**Which strain along [001] under uniaxial stress yields the wanted transverse strain in ZnSe (zinc blende)**

The goal is the strain along [001] under uniaxial stress at which ZnSe (zinc blende) has a transverse strain of -0.67 %, to within 0.07 %. Each run uses rSCAN in GPAW. The choice of setting is limited to -2, -1, +1 and +2 %.

A first calculation at -1 % gives 0.37 %. Current value: too high. Because a crystal that is stretched in one direction usually shrinks across it, we move to +1 %. Result: -0.36 %. A straight line through the last two results points to +1.8 %. The nearest setting we can use is +2 %. It gives -0.72 %. That is within the tolerance, so no further run is needed. Total: three runs.